# Selecting one of the crystals that contain bromine by its effective electron mass

The search covers 9 crystals that contain bromine. The goal is an effective electron mass within 0.006 mₑ of 0.366 mₑ, computed with LDA in FLEUR for one candidate after another. Before these calculations, the structures were relaxed with PBE.

From earlier calculations, the candidates have the following band gaps:

\begin{tabular}{lr}
\hline
candidate & band gap (eV) \\
\hline
CsPbBrCl2 (P4/mmm) & 1.71 \\
Cs2IBr (P4/mmm) & 3.28 \\
K6IBrO2 (P4/mmm) & 0.77 \\
RbPbI2Br (P4/mmm) & 1.37 \\
K2IBr (P4/mmm) & 2.76 \\
NaSnBr2Cl (P4/mmm) & 0.41 \\
Na6IBrO2 (P4/mmm) & 1.78 \\
Na6BrCl5 (Cmmm) & 4.40 \\
Mg2PBr (P3m1) & 1.60 \\
\hline
\end{tabular}

The choice follows a trend from earlier results for crystals that contain bromine: where the band gap is larger, the effective electron mass is mostly larger as well.

1. The search starts with K2IBr, which yields 0.307 mₑ.
2. The last result is below the target, so Cs2IBr follows, whose band gap of 3.28 eV is larger. It yields 0.293 mₑ.
3. The result for Cs2IBr moved away from the target, against the rule of thumb, so the band gap is not all that counts. The search continues. To raise the value, the next choice has a larger band gap: Na6BrCl5, with 4.40 eV, giving 0.368 mₑ.

The result meets the target, so this crystal ends the search.